## Finding the pressure at which MnFeBi2O6 (P4/mmm) reaches a target maximum atomic spin moment

Calculations with PW91 in SIESTA are used to find the pressure at which the maximum atomic spin moment of MnFeBi2O6 (P4/mmm) equals 3.09 μB to within 0.01 μB. Structural relaxation had already been done with PBE, and the calculations use those structures. Within this work, runs are possible at 0, 4, 8 and 16 GPa and at no other settings.

Starting at 4 GPa, the calculation gives 3.25 μB. The value is too high. Which way to move is not yet known from one run, so 0 GPa is tried next and gives 3.28 μB. Since the last step moved away from the target, the search turns to 16 GPa on the other side, giving 3.09 μB. This is within the tolerance, so the search ends here.